We look for the biaxial strain in the (10-10) plane at which the volume per atom of Nb3VTe4Se4 (P3m1) reaches 23.3 Å³ within 0.1 Å³, and answer this with PBE+D3(BJ) calculations in VASP. The available settings are 0, +1, +2 and +3 %, and no others.

Our first run uses +2 % and returns 23.0 Å³.

So far the result is too low, and stretching a crystal usually gives it more volume. The search therefore continues with +3 % and obtains 23.3 Å³.

The value falls within the tolerance, and the search concludes here.